There are 12 crystals of three elements to choose from, and the aim is a minimum direct gap of 3.096 eV, within 0.200 eV. Each candidate's minimum direct gap is computed separately at the TPSS level in VASP. The geometries used here are those obtained from an earlier relaxation with PBE.

The mean atomic mass is already known for every candidate and is listed in the following table.

| candidate | structure | mean atomic mass (u) |
|---|---|---|
| Y2ZnO4 | R3m | 44 |
| Mg2PCl | P3m1 | 29 |
| Cd3Te2Se | P3m1 | 112 |
| GaCuTe2 | I-42d | 97 |
| MgHf2O5 | Cmcm | 58 |
| ScAlN2 | Pna2_1 | 25 |
| Cd4SeS3 | P3m1 | 78 |
| ScIn3O6 | P-3m1 | 49 |
| CaSnO3 | R-3 | 41 |
| Si7SnC8 | R3m | 26 |
| SnPbO3 | Amm2 | 75 |
| MgSiN2 | Pna2_1 | 20 |

The choice is guided by earlier results for crystals of three elements, in which the minimum direct gap is mostly smaller where the mean atomic mass is higher.

The first candidate is GaCuTe2, whose minimum direct gap comes out at 0.317 eV. Being too low, the result points towards a lower mean atomic mass. The choice falls on Y2ZnO4 (44 u), which gives 2.416 eV. Joining the last two results by a straight line suggests a mean atomic mass near 27 u. Among those left, Si7SnC8 (26 u) is the nearest and gives 1.931 eV. That Si7SnC8 moves the result away from the target indicates that the mean atomic mass is only a partial guide. The search is continued. Being too low, the result points towards a lower mean atomic mass. The choice falls on MgSiN2 (20 u), which gives 4.412 eV. A linear estimate places the target at a mean atomic mass of about 23 u, and the remaining candidate nearest to it is ScAlN2, whose mean atomic mass is 25 u. Its result is 3.136 eV. This crystal therefore meets the requirement, and the search is complete.